A target elastic constant C11 among crystals that contain nitrogen

We seek a crystal with an elastic constant C11 of 512.9 GPa, within 10.0 GPa, among 8 crystals that contain nitrogen. Each candidate is calculated in turn with PBEsol, using VASP. The formation energy of every candidate is known from earlier calculations. The following table collects these values.

| candidate | structure | formation energy (eV/atom) |
|---|---|---|
| CsZn4AsN2 | P4/mmm | 0.0365 |
| Sn3N4 | Fd-3m | 0.0359 |
| InAlN2 | P-4m2 | −0.7049 |
| Ni2NCl | P-4m2 | 0.0362 |
| Sc2AlBN4 | P4/mmm | −0.8157 |
| Zr2Hf3N5 | I4/mmm | −1.9787 |
| Sc2Al2GaN5 | R-3m | −1.3695 |
| Ta2MoN3 | P-6m2 | −1.0490 |

Earlier results for crystals that contain nitrogen show that the formation energy and the elastic constant C11 mostly move in opposite directions. This trend guides the choice of candidates. First, Sn3N4 is examined. Its elastic constant C11 is 263.6 GPa. The result is below the target. Moving to a lower formation energy leads to Ta2MoN3, whose formation energy is −1.0490 eV/atom. The calculation gives 643.3 GPa. Drawing a straight line through the two latest results gives a formation energy of roughly −0.6764 eV/atom. Among those left, InAlN2 lies nearest, at −0.7049 eV/atom. It yields 303.8 GPa. A linear estimate based on the two most recent results suggests a formation energy of about −0.9168 eV/atom. The nearest remaining crystal is Sc2AlBN4, whose formation energy is −0.8157 eV/atom. It gives 427.6 GPa. The search ends without a match. The results so far and the rule that guided the search put the formation energy of the wanted crystal between −1.0490 eV/atom and −0.8157 eV/atom. None of the untried candidates falls in that range. The closest result was that of Sc2AlBN4, at 427.6 GPa.